Here I looked for the strain along [0001] under uniaxial stress that gives AlInAs2 (R3m) a minimum direct gap of 1.143 eV, allowing a deviation of 0.010 eV. All runs used r2SCAN in GPAW 26.7.0. Since the calculations can only be done at -3, -2, -1 and 0 %, the question really comes down to which of these settings gets closest.

I started at 0 %, which gives 1.071 eV. Starting at an extreme setting has a useful consequence here: the value was too low, so every remaining candidate lies on the same side. The next run used -2 % and returned 1.209 eV. If the value changed linearly, the target would be reached near -1.0 %. So the next run is at -1 %, the nearest setting available, giving 1.145 eV. This is close enough to the target of 1.143 eV, and the search ends after three runs.